We want the biaxial strain in the (0001) plane at which Sc2GaInO6 (P-3m1) has an in-plane stress of 5.29 GPa, to within 0.60 GPa. The runs below use MACE-MPA-0+D3(BJ) in MACE. For this question, the choice is limited to -1.6, -0.8, +0.8 and +1.6 %, since those are the only settings at which runs are possible.

The first run, at -0.8 %, gives -3.04 GPa. At this point the result is too low. It is known that more stretching needs more tensile stress. Following that, the next run uses +1.6 %, and the value there is 5.39 GPa. That result is close enough to the target, and the search ends.